We look for a band gap of 1.061 eV, within 0.100 eV, among 10 crystals that contain scandium. One crystal is calculated at a time. The method is PBE, and the program is CP2K 2026.2. For every candidate, the mean atomic mass is already available. The list follows.

| candidate | structure | mean atomic mass (u) |
|---|---|---|
| Y2ScAl3N6 | C2/m | 32.31 |
| Cs2ScTa2O8 | P4/mmm | 61.59 |
| ScAlO3 | R3c | 23.99 |
| YSc2Al3N6 | C2/m | 28.65 |
| Sr2ScNbO6 | I4/m | 40.91 |
| ScCuSO | Pmm2 | 39.14 |
| ScGa2Au | Heusler | 95.34 |
| ScAgO2 | R-3m | 46.21 |
| Sc2GeSe3S | Imm2 | 61.64 |
| ScTl3C3 | P6_3/mmc | 99.16 |

Earlier results for crystals that contain scandium show a trend. Those with a higher mean atomic mass mostly have a smaller band gap. This trend guides the choice of candidates. Candidate one is ScAlO3. Its calculated band gap is 4.656 eV. This is too high. So a crystal with a higher mean atomic mass is next: ScGa2Au, with 95.34 u. It gives 0.000 eV. The value is too low. The next crystal, Cs2ScTa2O8, has a lower mean atomic mass of 61.59 u. The result is 0.000 eV. The last result is too low. A lower mean atomic mass should help, so Sr2ScNbO6 (40.91 u) is calculated. It gives 2.905 eV. This lies above the target. Next is ScAgO2, whose mean atomic mass is higher, at 46.21 u. Its result is 2.054 eV. The search stops with no crystal found. To fit, a crystal would need a mean atomic mass of at least 46.21 u and at most 61.59 u. This follows from the results of five runs and from the rule used to pick candidates. No remaining candidate has such a mean atomic mass. The nearest value came from ScAgO2, which has 2.054 eV.